## Which of the crystals of space group Imm2 has the Debye temperature we need

I looked for one of 15 crystals of space group Imm2 with a Debye temperature of 391.43 K within 20.00 K, calculating the candidates one by one with PET-OMat-S in UPET 0.3.1. From earlier calculations, the volume per atom of each candidate is as follows:

<table>
<tr><th>candidate</th><th>volume per atom (Å³)</th></tr>
<tr><td>Sc2AlN3</td><td>13.245</td></tr>
<tr><td>SiGe9</td><td>23.526</td></tr>
<tr><td>Si9Sn</td><td>21.655</td></tr>
<tr><td>TaNbMo2P4</td><td>15.236</td></tr>
<tr><td>AlIn2SbAs2</td><td>29.685</td></tr>
<tr><td>TiTa5C3N3</td><td>11.777</td></tr>
<tr><td>LaYAl2Si2</td><td>21.681</td></tr>
<tr><td>ZrHf3N4</td><td>11.830</td></tr>
<tr><td>Ta2AsP</td><td>16.738</td></tr>
<tr><td>SiC3</td><td>8.159</td></tr>
<tr><td>Mg3TeSeS</td><td>27.860</td></tr>
<tr><td>VNiCu</td><td>11.784</td></tr>
<tr><td>Mg7SeS6</td><td>23.612</td></tr>
<tr><td>NbVN2</td><td>9.936</td></tr>
<tr><td>Co3Re</td><td>11.678</td></tr>
</table>

Past results for crystals of space group Imm2 show the volume per atom and Debye temperature moving in opposite directions for the most part, with a larger volume per atom generally meaning a lower Debye temperature. That shaped the order of the search.

AlIn2SbAs2 was calculated first and gave a Debye temperature of 246.87 K.

Being below the target, this pointed towards a smaller volume per atom, so I took Mg7SeS6 next, with a volume per atom of 23.612 Å³, and got 339.19 K.

A linear estimate based on the last two runs points to a volume per atom of about 20.176 Å³, so I took Si9Sn, whose volume per atom of 21.655 Å³ is the nearest remaining. It gave 509.80 K.

Fitting a straight line to the last two results gives a volume per atom of 23.013 Å³ or so for the target. Among the rest, SiGe9 is closest at 23.526 Å³, and its value came to 348.57 K.

Going by a straight line through the last two results, the target should lie at a volume per atom near 23.029 Å³. I chose LaYAl2Si2 (21.681 Å³), the closest of those not yet tried, and got 399.39 K.

This crystal fits the target, so no further candidates needed checking.